This search looks among 9 crystals that contain manganese for one whose mean nearest-neighbour distance is 2.591 Å within 0.020 Å, calculating candidates one by one with SevenNet-0 in SevenNet. Each candidate's mean atomic mass, already known, appears in the table below.

```
candidate   structure  mean atomic mass (u)
MnCo2Pd5         Cmmm                  88.1
MnIr3      Cu3Au type                 157.9
LiMnPd2       Heusler                  68.7
Mn2Mo        P6_3/mmc                  68.6
MnNi2Pt          Pmm2                  91.9
MgMnGe         P4/nmm                  50.6
MnNiO3            R-3                  32.3
ZrMn2        P6_3/mmc                  67.0
Mn5CoSi6         Immm                  41.8
```

For crystals that contain manganese, earlier results indicate that the mean nearest-neighbour distance is mostly larger where the mean atomic mass is higher, and the search made use of this.

1. The search starts with Mn5CoSi6, for which the mean nearest-neighbour distance is 2.287 Å.
2. The value falls short of the target, so the next candidate has a higher mean atomic mass. This is MnCo2Pd5, with 88.1 u, and it gives 2.699 Å.
3. From the last two results, a linear estimate suggests a mean atomic mass of about 76.0 u. Among the remaining crystals, LiMnPd2 (68.7 u) lies nearest and gives 2.656 Å.
4. The value exceeds the target, so the next candidate has a lower mean atomic mass. This is ZrMn2, with 67.0 u, and it gives 2.591 Å.

Since this result lies within the tolerance, the crystal is the one sought, and no further candidates were needed.